Finding the pressure at which BaAl2SnO6 (P4/mmm) reaches a target lattice parameter c

The lattice parameter c of BaAl2SnO6 (P4/mmm) depends on the pressure. Runs with rigid-ion Morse in LAMMPS are used to find where it comes to 7.3449 Å, within 0.0080 Å. Runs can only be done at 0, 4, 8, 12 and 16 GPa. Nothing in between is available.

A first run at 0 GPa gives a value of 7.4767 Å. So far the result is too high. It is known that pressure usually shortens the lattice parameters. This points to 4 GPa as the next setting, and it gives 7.4278 Å. Joining the last two results by a straight line gives about 10.8 GPa for the target. At 12 GPa, the nearest setting, the result is 7.3440 Å. This meets the tolerance, which ends the search after three runs.